### The defect formation energy of point defects in crystals that contain nitrogen: a search for a wanted value

Among 17 point defects in crystals that contain nitrogen, we look for one whose defect formation energy is 6.889 eV, to within 0.300 eV. Each candidate is calculated separately with SevenNet-0+D3(BJ), using SevenNet 0.13.0. Before starting, it helps to recall the outward shift of the neighbours of the candidates, known from earlier calculations:

```
candidate    crystal structure                                                                              defect  mean outward shift of neighbours (Å)
ScAl5N6                     R3                                           N vacancy (site 2 of 4), cell of 23 atoms                                 -0.01
AlGaPN                    P3m1  N vacancy (next to 4 Al), −1% biaxial strain in the (0001) plane, cell of 31 atoms                                  0.06
Si2GeSn3N8                Imm2                           N vacancy (next to 1 Ge, 1 Si and 2 Sn), cell of 27 atoms                                  0.01
SrN6                      Fddd                                           N vacancy (2-fold site), cell of 55 atoms                                 -0.63
GaInN2                  Pmc2_1                                                        In vacancy, cell of 31 atoms                                  0.11
NaTaN2                    R-3m                                                         N vacancy, cell of 27 atoms                                  0.18
H6C6Br3N                P2_1/m                                           H vacancy (site 3 of 5), cell of 31 atoms                                 -0.13
AlIn3N4                  P-43m                                                 Al-on-In antisite, cell of 32 atoms                                 -0.21
YSc2AlN4                   R3m                                                        Al vacancy, cell of 31 atoms                                  0.14
SiGe3N4O2                   P1                                          O vacancy (next to 2 Ge), cell of 29 atoms                                 -0.26
Hf2BrN2Cl                  R3m                                                        Br vacancy, cell of 23 atoms                                  0.00
Al2Ga3InN6                P3m1                                           N vacancy (site 4 of 6), cell of 35 atoms                                 -0.03
YScAl2In2N6               P3m1                                           N vacancy (site 2 of 6), cell of 35 atoms                                  0.07
Y3Sc4N7                   C2/m                                           Y vacancy (site 2 of 2), cell of 41 atoms                                  0.15
TiBrN                     Pmmn                                                        Br vacancy, cell of 23 atoms                                  0.11
Al2GaBN4                  Aem2                                                        Ga vacancy, cell of 31 atoms                                  0.20
Nb2VN3                  Pmn2_1                                          Nb vacancy (site 1 of 2), cell of 23 atoms                                  0.07
```

Earlier results for point defects in crystals that contain nitrogen show that those with a larger outward shift of the neighbours mostly have a higher defect formation energy. We use this to guide the choice of candidates. For the N vacancy in YScAl2In2N6, the first crystal we calculate, the defect formation energy is 1.810 eV. The result is below the target. We therefore choose a candidate with a larger outward shift of the neighbours, namely the Ga vacancy in Al2GaBN4 at 0.20 Å, and obtain 6.914 eV. The result lies within the tolerance, which makes this the crystal sought. No further candidates need to be checked.